Among 13 selenium-doped crystals, I want the one whose change in volume per atom comes to −0.97 % within 0.20 %. The change in volume per atom is calculated with r2SCAN+rVV10 in the unnamed plane-wave code, candidate by candidate. Table of distance to the site's neighbours for the candidates, taken from earlier calculations:

| candidate | crystal structure | defect | mean distance to neighbours (Å) |
|---|---|---|---|
| Cu2ZnSnS4 | I-42m | Se-doped, cell of 32 atoms | 2.67 |
| GeSb2Te4 | R3m | Se-doped, cell of 28 atoms | 2.80 |
| ReWTeS3 | P2_1/m | Se-doped, cell of 24 atoms | 2.53 |
| SiN2 | Pa-3 | Se-doped, cell of 48 atoms | 2.07 |
| SnS2 | Fd-3m | Se-doped, cell of 24 atoms | 2.54 |
| SiGe | zinc blende | Se-doped, cell of 54 atoms | 2.58 |
| InSb | zinc blende | Se-doped, cell of 32 atoms | 2.78 |
| In7As4P3 | R3 | Se-doped, cell of 28 atoms | 2.74 |
| GaN | zinc blende | Se-doped, cell of 32 atoms | 2.20 |
| PbI2 | P3m1 | Se-doped, cell of 36 atoms | 2.91 |
| SnSb2Te4 | R-3m | Se-doped, cell of 28 atoms | 2.82 |
| Y2C3N6 | C2/m | Se-doped, cell of 33 atoms | 1.79 |
| WMoTe4 | P-6m2 | Se-doped, cell of 24 atoms | 2.55 |

For selenium-doped crystals, earlier results suggest that the change in volume per atom is mostly smaller where the distance to the site's neighbours is larger. I pick candidates on that basis. I begin with Se-doped Y2C3N6 and get 5.03 %. Too high. I switch to a larger distance to the site's neighbours, choosing Se-doped GeSb2Te4 at 2.80 Å: 1.62 %. Above target, so I go to Se-doped PbI2, with a larger distance to the site's neighbours of 2.91 Å, and get −1.66 %. Drawing a straight line through the last two points, I expect the target near a distance to the site's neighbours of 2.89 Å. I take Se-doped SnSb2Te4 (2.82 Å) and get −1.01 %. It matches −0.97 % within the tolerance, so this is the crystal I wanted.